Question: which pressure brings the mean nearest-neighbour distance of Ca2Zn3O5 (Immm) to 2.0797 Å, within 0.0020 Å? We use PBE calculations in VASP to find out. The available settings are 0, 4, 8 and 16 GPa. No other values can be used.

At 0 GPa, the first run gives 2.0924 Å. The value so far is too high. Since pressure usually brings the atoms closer together, we move to 4 GPa. It gives 2.0794 Å. This is close enough to 2.0797 Å. We stop after two runs.